The question is which of 12 point defects in crystals that contain nitrogen has a change in volume per atom equal to 1.302 % to within 0.100 %. Candidates are calculated one after another with PET-MAD-S 1.6, using UPET. For each candidate, the distance to the site's neighbours from earlier calculations is as follows.

```json
[
  {"candidate": "InN", "crystal structure": "rock salt", "defect": "S-doped, cell of 32 atoms", "mean distance to neighbours (Å)": 2.518},
  {"candidate": "Sc2AlIn3N6", "crystal structure": "P3m1", "defect": "11.1% Hg", "mean distance to neighbours (Å)": 2.428},
  {"candidate": "PtN2", "crystal structure": "Pa-3", "defect": "Cd-doped, cell of 48 atoms", "mean distance to neighbours (Å)": 2.213},
  {"candidate": "Sc3Al2GaN6", "crystal structure": "Cm", "defect": "8.33% O", "mean distance to neighbours (Å)": 2.039},
  {"candidate": "Ta2Nb3N5", "crystal structure": "P-6m2", "defect": "Mo-doped, cell of 40 atoms", "mean distance to neighbours (Å)": 2.211},
  {"candidate": "Zr4Al2CN", "crystal structure": "P-3m1", "defect": "P-doped, cell of 32 atoms", "mean distance to neighbours (Å)": 2.443},
  {"candidate": "TaW2N3", "crystal structure": "P-6m2", "defect": "C-doped, cell of 24 atoms", "mean distance to neighbours (Å)": 2.188},
  {"candidate": "ZrTi3N4", "crystal structure": "Cmmm", "defect": "25% O", "mean distance to neighbours (Å)": 2.268},
  {"candidate": "WMoN2", "crystal structure": "P3m1", "defect": "12.5% Sn", "mean distance to neighbours (Å)": 2.417},
  {"candidate": "ZrHfTiN3", "crystal structure": "P3m1", "defect": "F-doped, cell of 24 atoms", "mean distance to neighbours (Å)": 2.386},
  {"candidate": "GaInAsN", "crystal structure": "R3m", "defect": "Cd-doped, cell of 28 atoms", "mean distance to neighbours (Å)": 2.355},
  {"candidate": "ZrWN2", "crystal structure": "P-6", "defect": "16.7% Hf", "mean distance to neighbours (Å)": 2.097}
]
```

The choice is guided by earlier results for point defects in crystals that contain nitrogen: in these, the change in volume per atom is mostly larger where the distance to the site's neighbours is larger. Starting with ZrWN2 with 16.7% Hf, the calculation yields a change in volume per atom of -0.167 %. To raise the result, ZrTi3N4 with 25% O is chosen, whose distance to the site's neighbours is larger (2.268 Å). Its value is 0.890 %. From a linear estimate, the target corresponds to a distance to the site's neighbours near 2.335 Å. Cd-doped GaInAsN, with 2.355 Å, is the nearest remaining choice and gives 0.032 %. For Cd-doped GaInAsN, the deviation from the target increased, against the expected tendency. This shows that distance to the site's neighbours is not the only factor. The search proceeds. Since the value falls short of the target, the search moves to a larger distance to the site's neighbours. S-doped InN, at 2.518 Å, gives 3.582 %. The two most recent results, on a straight line, reach the target at a distance to the site's neighbours of approximately 2.413 Å. Calculated next: WMoN2 with 12.5% Sn (2.417 Å), with 2.539 %. To lower the result, F-doped ZrHfTiN3 is chosen, whose distance to the site's neighbours is smaller (2.386 Å). Its value is 1.274 %. This is the crystal that was looked for. No further candidates are examined.